# Strain along the line at right angles to a shortest lattice vector under uniaxial stress as a handle on the mean nearest-neighbour distance of TaWS4 (single layer)

The question here is which strain along the line at right angles to a shortest lattice vector under uniaxial stress brings the mean nearest-neighbour distance of TaWS4 (single layer) to 2.4334 Å, with a tolerance of 0.0006 Å. The runs were done with MACE-MPA-0 in MACE. Keep in mind that runs can be done only at -1.5, -0.75, 0, +0.75 and +1.5 %.

We start at -0.75 % and obtain 2.4358 Å. Our value is too high. It is known that stretching a crystal usually moves its atoms apart. Following that, we try -1.5 % and obtain 2.4331 Å. The result lies within the tolerance, and the search is done after two runs.